At what strain along [0001] under uniaxial stress does Na2TaNbO6 (R3) attain a volume per atom of 12.345 Å³, to within 0.007 Å³? Calculations with PBE in SIESTA are used to answer this. Within this study, a crystal can be evaluated at -0.75, 0, +0.75 and +1.5 % only.

A first calculation is made at -0.75 % and returns 12.241 Å³. So far the value is too low. It is known that stretching a crystal usually gives it more volume. The search therefore moves to 0 %, and the result is 12.292 Å³. A straight line through the last two results reaches the target at about +0.78 %. The nearest available setting, +0.75 %, gives 12.341 Å³. This value satisfies the tolerance, and the search therefore ends.